### Matching a required change in volume per atom within gold-doped crystals

To find a change in volume per atom of 1.5 % within 0.1 % among 11 gold-doped crystals, the candidates are calculated one by one with PBEsol in VASP.

Earlier calculations provide the distance to the site's neighbours for all candidates. These values are collected below.

| candidate | crystal structure | defect | mean distance to neighbours (Å) |
|---|---|---|---|
| PdPt3Si4 | Pm | Au-doped, cell of 32 atoms | 2.702 |
| Al3CoCu | P3m1 | Au-doped, cell of 30 atoms | 2.645 |
| Al4CuRh | I422 | Au-doped, cell of 24 atoms | 2.626 |
| Li2CuO2 | Immm | Au-doped, cell of 25 atoms | 2.015 |
| TaRuWMo | F-43m | Au-doped, cell of 32 atoms | 2.782 |
| BeTeO4 | I-4 | Au-doped, cell of 30 atoms | 2.069 |
| Pd6Si2Ge | P-62m | Au-doped, cell of 27 atoms | 2.782 |
| ZnSnO3 | R3c | Au-doped, cell of 40 atoms | 2.182 |
| Co3IrSi3Ge | R3 | Au-doped, cell of 32 atoms | 2.651 |
| Mg2Cd3Ag3 | P-6m2 | Au-doped, cell of 24 atoms | 2.924 |
| Li2InNi | F-43m | Au-doped, cell of 32 atoms | 2.637 |

Within gold-doped crystals, earlier results link a larger distance to the site's neighbours to a smaller value of change in volume per atom in most cases. The candidates are chosen accordingly.

Starting with Au-doped Pd6Si2Ge, the change in volume per atom is found to be 0.6 %. The result lies below the target. The search therefore moves to Au-doped Al3CoCu, whose distance to the site's neighbours is smaller at 2.645 Å, and obtains 1.6 %. This crystal matches the target 1.5 %, so the search stops here after two runs.